### Searching among crystals of two elements for a given density

In this exercise, the density of 9 crystals of two elements is calculated candidate by candidate with r2SCAN+D3(BJ) in VASP 6.6.1, until one is found at 6.1 g/cm³ within 0.2 g/cm³. For all candidates, the mean atomic mass is known in advance. The values are as follows.

```
candidate,structure,mean atomic mass (u)
TaCo3,Cu3Au type,89.44
TiAl,CsCl type,37.42
NdN,rock salt,79.12
ZrO,P4/mmm,53.61
MoSe2,P6_3/mmc,84.63
BaCu,rock salt,100.44
PdGe,CsCl type,89.53
MgO,zinc blende,20.15
HfBe2,P6/mmm,65.50
```

Since earlier results for crystals of two elements show that a higher mean atomic mass mostly accompanies a higher density, we let the mean atomic mass guide the choice.

For PdGe, the first candidate, the density is found to be 9.7 g/cm³. As the result is too high, we proceed to ZrO, whose mean atomic mass of 53.61 u is lower. The calculation gives 6.0 g/cm³. The value is within the tolerance of the target, and this crystal is the one sought.